The aim is a band gap of 1.83 eV, within 0.10 eV, among 9 crystals of space group Cm. Each candidate gets its own HSEsol calculation in VASP. For the structures, a prior PBEsol relaxation was used.

The mean atomic mass of each candidate is already known and is listed below.

```
candidate,mean atomic mass (u)
Al3Ga2In3N8,42.3
TiSn3Te2Se2S4,78.8
Li4VInO6,24.1
MgZn6CdO8,41.1
Cd6Te5Se,116.0
Mn2TeSe,79.1
La2SiGeO7,44.6
Al6SbAs5,54.9
Si2Sn,58.3
```

For crystals of space group Cm, past results show a higher mean atomic mass usually together with a smaller band gap. Candidates are picked accordingly.

Starting with Si2Sn, the result is 0.50 eV.

Since this falls short, a candidate with a lower mean atomic mass is chosen: MgZn6CdO8 (41.1 u), which returns 2.38 eV.

The two most recent results, joined by a straight line, point to a mean atomic mass of roughly 46.1 u. La2SiGeO7, with 44.6 u, is the nearest remaining candidate, and its calculation gave 5.93 eV.

So the rule of thumb fails for La2SiGeO7, whose result moved away from the target. Other factors besides mean atomic mass are at work, and the search continues. With the value too high, Al6SbAs5 comes next for its higher mean atomic mass of 54.9 u, and it gives 1.77 eV.

This is the crystal we were looking for, so the search stops here.